Task: among 14 films with (001) faces, find one with an ionisation energy of 5.455 eV, within 0.100 eV. I compute one candidate at a time, using PBEsol in Quantum ESPRESSO. Earlier calculations give the mean nearest-neighbour distance of each candidate:

| candidate | crystal structure | film | mean nearest-neighbour distance (Å) |
|---|---|---|---|
| Li2TiF6(001) | P4_2/mnm | 17.8 Å | 1.8909 |
| MgO(001) | rock salt | 12.6 Å | 2.1017 |
| Si5S2O8(001) | – | 9 Å, S at the surface | 1.6622 |
| ZnO(001) | rock salt | 4.3 Å | 2.1113 |
| Ca3Mo3S4O8(001) | – | 8 Å, S at the surface | 1.9662 |
| SiO2(001) | P4_12_12 | 8.8 Å | 1.5912 |
| KF(001) | rock salt | 21.3 Å | 2.6358 |
| SrZrO3(001) | Pnma | 8.6 Å | 2.1113 |
| SrZnO2(001) | Pnma | 11.3 Å | 2.0537 |
| Ca3Mg2Cl10(001) | – | 10 Å, Mg at the surface | 2.4825 |
| LaNbO4(001) | I4_1/a | 11.5 Å | 1.9527 |
| AlN(001) | rock salt | 14.2 Å | 2.0144 |
| LiMgN(001) | Pnma | 10.0 Å | 2.0102 |
| Al2Ge2O7(001) | C2/c | 9.1 Å | 1.7488 |

My choice follows earlier results for films with (001) faces, in which the ionisation energy is mostly lower where the mean nearest-neighbour distance is larger. First candidate: SiO2(001). Result: 8.089 eV. The result is above the target, so the next pick has a larger mean nearest-neighbour distance. That is MgO(001), with 2.1017 Å, and it gives 5.270 eV. A straight line through the last two results puts the target at a mean nearest-neighbour distance of about 2.0682 Å. Of those left, SrZnO2(001) comes nearest, at 2.0537 Å. It gives 5.412 eV. That is the crystal sought. I needed three runs to find it.